Which biaxial strain in the (110) plane gives BaS (rock salt) a mean nearest-neighbour distance of 3.1430 Å, within 0.0040 Å? Runs with PBEsol in VASP 6.6.1 are carried out until this is settled. Calculations can be carried out only at the following settings: -2.4, -1.6, -0.8 and 0 %.

The run at 0 % serves as a starting point and gives 3.1655 Å. It is known that stretching a crystal usually moves its atoms apart. With the present value too high, the search therefore continues with −1.6 %, and the result is 3.1149 Å. According to a straight line through the last two points, the target lies at roughly −0.71 %. At −0.8 %, the nearest available setting, the value is 3.1402 Å. With this value the target of 3.1430 Å is met within the tolerance, and the search is finished.

The following table records each of the preceding runs, arranged in the order in which they were made.

| strain (%) | mean nearest-neighbour distance (Å) |
|---|---|
| 0 | 3.1655 |
| −1.6 | 3.1149 |
| −0.8 | 3.1402 |